**Finding the pressure that gives LiAu2Sb2 (I4/mmm) a chosen density**

Question: at which pressure does the density of LiAu2Sb2 (I4/mmm) reach 8.714 g/cm³, within 0.010 g/cm³? Calculations with r2SCAN in the unnamed plane-wave code answer it. Runs are possible only at the following settings: 0, 0.5, 1 and 1.5 GPa.

The search starts at 0 GPa, which gives 8.547 g/cm³.

The result so far is too low. As pressure raises the density, the search moves to 1 GPa, which yields 8.708 g/cm³. The result is close enough to 8.714 g/cm³, and the search is complete after two runs.